At what biaxial strain in the (010) plane does the density of CuPd5As2P2 (Fmm2) come to 7.50 g/cm³, within 0.01 g/cm³? To answer this, we ran calculations with PET-OMat-S in UPET at a sequence of settings. Only the settings -2.4, -1.2, 0, +1.2 and +2.4 % were available for runs, and no values between them have been computed.

At 0 %, the first calculation returned 7.38 g/cm³.

The value obtained so far was too low, and since stretching a crystal usually lowers its density, the search moved to -1.2 %, which gave 7.43 g/cm³.

A linear estimate from the latest two points places the target at roughly -2.9 %, and the run at the nearest setting, -2.4 %, returned 7.50 g/cm³.

This lies within the tolerance, so the search ended here after three runs.